For Sr2TiRuO6 (P4/mbm), we vary the biaxial strain in the (001) plane until the mean nearest-neighbour distance matches 2.113 Å to within 0.001 Å, calculated with PBE in VASP 6.6.1. Calculations are available only at -2, -1, 0, +1 and +2 %.

We start at 0 % and obtain 2.102 Å.

The value obtained so far is too low. It is known that stretching a crystal usually moves its atoms apart, so the search moves to +2 % and obtains 2.113 Å. The result is close enough to the target of 2.113 Å, so no further runs are needed.